# Setting the Fermi velocity of Si2GeC (P3m1) through the strain along [0001] under uniaxial stress

Using LDA (VWN) in FLEUR MaX-R8.1, I looked for the strain along [0001] under uniaxial stress that brings the Fermi velocity of Si2GeC (P3m1) to 4.560 ×10⁵ m/s, to within 0.020 ×10⁵ m/s. I should mention that the geometries were relaxed with r2SCAN before these calculations were done. I should say that runs are possible at -3.6, -2.4, -1.2 and 0 % and at nothing in between.

Starting at 0 %, the result was 4.877 ×10⁵ m/s. Next comes −1.2 %, with a result of 4.704 ×10⁵ m/s. The reason for this choice is that the first run, at an end of the available settings, gave a value that was too high, which leaves only one side open. A straight line through the last two runs reaches the target at about −2.2 %. The nearest setting available is −2.4 %, which gave 4.553 ×10⁵ m/s. This result is close enough to 4.560 ×10⁵ m/s, so no further runs are needed. The search took three runs in total.